Goal: a mean nearest-neighbour distance of 2.5841 Å for In2AsP (R3m), within 0.0007 Å, by adjusting the strain along [0001] under uniaxial stress. All runs use r2SCAN in VASP. Calculations can be run at -1, -0.5, 0, +0.5 and +1 %, but not at values in between or beyond these.

Starting at 0 %, I get 2.5805 Å. The value so far is too low. Since stretching a crystal usually moves its atoms apart, I moved to +1 %, which gave 2.5877 Å.

A linear estimate from the last two runs puts the target near +0.50 %, so I run at +0.5 %, the closest setting available. It gives 2.5841 Å. That is within the tolerance, so the search stops here.